Using PBEsol in FLEUR, I searched for the pressure at which MgCu3O4 (P-43m) has a density of states near the Fermi level of 1.08 states/eV per atom, with a tolerance of 0.01 states/eV per atom. All structures had first been relaxed with PBE, and these relaxed structures were then used for the calculations. Because the available runs cover just 0, 4, 8, 12 and 16 GPa, the question can only be answered to the resolution of these settings.

The search began with a run at 0 GPa, giving 1.13 states/eV per atom. The first run used the setting at one end of the available range, and the value it gave was too high. This meant that only the settings on one side of it were left to try, so the next run used 4 GPa, which gave 1.10 states/eV per atom. A straight line through the last two runs reaches the target at about 6.7 GPa. The nearest available setting is 8 GPa, which gives 1.08 states/eV per atom. The result is within the tolerance of the target, so the search finished after three runs.